At which biaxial strain in the (010) plane does Sn2H2O (C2/m) have a density of 5.09 g/cm³, to within 0.01 g/cm³? We address this with rev-vdW-DF2 calculations in VASP. The set of possible settings was limited to -1.5, -0.75, 0, +0.75 and +1.5 %.

Run one is at 0 %, with a result of 5.02 g/cm³. The value obtained so far is too low. Since stretching a crystal usually lowers its density, the search moves to −1.5 %. This run gives 5.15 g/cm³. By a linear estimate, the target lies at roughly −0.81 %. The run is made at −0.75 %, the nearest available setting. It returns 5.08 g/cm³. The tolerance is met, and the search stops after three runs.